## Search over strain along [010] under uniaxial stress for a set volume per atom of Ga2O3 (C2/m)

The question is which strain along [010] under uniaxial stress brings the volume per atom of Ga2O3 (C2/m) to 10.74 Å³, within 0.01 Å³. Calculations with PBEsol in VASP answer it. The set of possible settings is limited to 0, +1.2, +2.4 and +3.6 %.

At +1.2 %, the first result is 10.63 Å³. The value so far is too low. It is known that stretching a crystal usually gives it more volume. This points to +3.6 %. The run there gave 10.74 Å³. This is within the tolerance. The search ends.